This protocol describes a search for the thickness of a film with (10-10) faces at which the minimum direct gap of ZnO (wurtzite) equals 1.32 eV within 0.02 eV. All runs use PW91 in VASP 6.6.1. Before these calculations, all structures were relaxed with PBEsol. Each run must use one of the settings 5.6, 8.4, 11.2 and 14 Å. Other settings are not available.

We begin with 11.2 Å, which yields 0.94 eV. The result lies below the target. Since one run gives no direction, we probe at 5.6 Å and get 1.33 eV. The result is within the tolerance, which completes the search. In total we made two runs.